# Which of the sheets that contain sulfur has the wanted effective electron mass

Among 10 sheets that contain sulfur, I looked for one with an effective electron mass of 0.33 mₑ, within 0.01 mₑ. I calculated the effective electron mass with LDA in GPAW with local orbitals, one candidate at a time. Before these calculations, the crystal structures were relaxed with r2SCAN+D3(BJ). Here are the candidates with their band gap, as found in earlier calculations:

| candidate | form | band gap (eV) |
|---|---|---|
| Hf2Se3S | 2 layers | 0.4 |
| GaIn3Se3S | 2 layers | 1.0 |
| HfPtSe2S2 | single layer | 0.5 |
| SnSeS | 2 layers | 0.8 |
| WMoTe2S2 | single layer | 1.3 |
| W2TeSe2S | single layer | 1.4 |
| Mo2SeS3 | single layer | 1.5 |
| MoS2 | 3 layers | 1.0 |
| Sn2SeS3 | 2 layers | 0.9 |
| Hf2SnS6 | single layer | 0.9 |

Earlier results show that, among sheets that contain sulfur, a larger band gap mostly goes with a larger effective electron mass. This guided which candidate I tried next.

First I calculated Sn2SeS3 and got 0.35 mₑ.

Too high. I picked SnSeS next, with a smaller band gap of 0.8 eV, and obtained 0.33 mₑ.

This crystal is the one I was looking for, so the search ends here.